Search among films with (001) faces that contain germanium for a specified work function

For a set of 11 films with (001) faces that contain germanium, a candidate with a work function of 4.206 eV, within 0.020 eV, was sought. The calculations were performed with VASP 6.6.1 and PBEsol, one candidate at a time. The mean nearest-neighbour distance of each candidate, as known from earlier calculations, is listed in the following table.

```
candidate        crystal structure                     film  mean nearest-neighbour distance (Å)
NiGe(001)                     Pnma                    5.7 Å                                 2.32
NiRuGe2(001)                P2_1/m                   12.6 Å                                 2.37
RhGe(001)                     Pnma                    9.7 Å                                 2.44
GeC(001)                 rock salt                   10.9 Å                                 2.14
Al2Pt3Ge(001)                    –   7 Å, Ge at the surface                                 2.53
IrGe(001)                     Pnma                    6.3 Å                                 2.45
LiGe(001)                 I4_1/amd                    5.7 Å                                 2.73
GeSn3(001)                    C2/c                    6.0 Å                                 2.85
Ni3SiGe2(001)                    –   9 Å, Si at the surface                                 2.29
W3Si4Ge2(001)                 C2/m                    9.0 Å                                 2.54
MgMn2CdGe2(001)                  –  13 Å, Cd at the surface                                 2.56
```

The choice of the next candidate was based on earlier results for films with (001) faces that contain germanium, according to which a larger mean nearest-neighbour distance is mostly accompanied by a smaller work function.

Initially, Al2Pt3Ge(001) was calculated, and its work function was found to be 4.682 eV. A crystal with a larger mean nearest-neighbour distance was required, since the result was too high. For LiGe(001), with 2.73 Å, the calculation yielded 3.520 eV. A straight line through the last two results put the target at a mean nearest-neighbour distance of about 2.61 Å. Of the candidates left, MgMn2CdGe2(001) came nearest, at 2.56 Å, and gave 4.125 eV. Fitting a straight line to the last two results pointed to a mean nearest-neighbour distance of about 2.54 Å. Next was W3Si4Ge2(001), with 2.54 Å, the nearest available. Result: 4.196 eV. Agreement within the tolerance was thereby obtained, and the search among the crystals was ended after four runs.